## Adjusting pressure to reach a given density in TiSi2O6 (C222)

The pressure that brings the density of TiSi2O6 (C222) to 2.63 g/cm³ ± 0.01 g/cm³ is sought, using PET-OMAD-S in UPET. Runs are possible only at 0, 3, 6 and 12 GPa.

The search begins at 0 GPa, with a result of 2.35 g/cm³.
The value is too low. Since pressure raises the density, the next run uses 3 GPa, which gives 2.42 g/cm³.
From a straight line through the last two points, the target lies near 12.0 GPa. At 12 GPa, the nearest setting, the result is 2.62 g/cm³.
The target is met within the tolerance, which ends the search.